### Finding the biaxial strain in the (0001) plane that gives Rh2O3 (R-3c) the wanted minimum direct gap

I want to find the biaxial strain in the (0001) plane at which Rh2O3 (R-3c) has a minimum direct gap of 1.24 eV, to within 0.01 eV. The runs use r2SCAN in the unnamed code. The setup allows runs at -0.8, 0, +0.8 and +1.6 %, with no settings in between or beyond these.

The first run, at +1.6 %, gives 1.11 eV. Only one direction is open now. The first run used the setting at the edge of the range and fell short, so the next run uses 0 %. Its result is 1.21 eV.

Linearly, the last two runs point to about −0.48 %. The run at −0.8 %, as close as the settings allow, gives 1.24 eV. This meets the target of 1.24 eV within the tolerance, which ends the search.